### The pressure required for a chosen density in ZnTe (zinc blende)

The problem is to find the pressure at which the density of ZnTe (zinc blende) reaches 5.789 g/cm³, within 0.020 g/cm³. Calculations with r2SCAN in GPAW are used to answer it. The search is restricted to the settings at which runs can be performed, namely 0, 1, 2 and 4 GPa.

Starting at 0 GPa, we obtain 5.672 g/cm³. As the value found so far is too low and pressure raises the density, the search continues with 2 GPa. The result at this setting is 5.883 g/cm³. Drawing a straight line through the two most recent points, we expect the target at roughly 1.1 GPa. The closest setting we can use is 1 GPa. It gives 5.782 g/cm³. The result therefore meets the target within the tolerance. In total, three runs were needed.